We seek the biaxial strain in the (001) plane at which the mean nearest-neighbour distance of IrRuSiGe (P4mm) reaches 2.555 Å within 0.001 Å, using calculations with SevenNet-l3i5 in SevenNet. The accessible settings are limited to -1, -0.5, 0, +0.5 and +1 %.

Starting at 0 %, the result is 2.549 Å. The result is too low. It is known that stretching a crystal usually moves its atoms apart, which points to +1 %. The run at +1 % gives 2.555 Å. The result matches the target of 2.555 Å within tolerance, and no further runs are needed.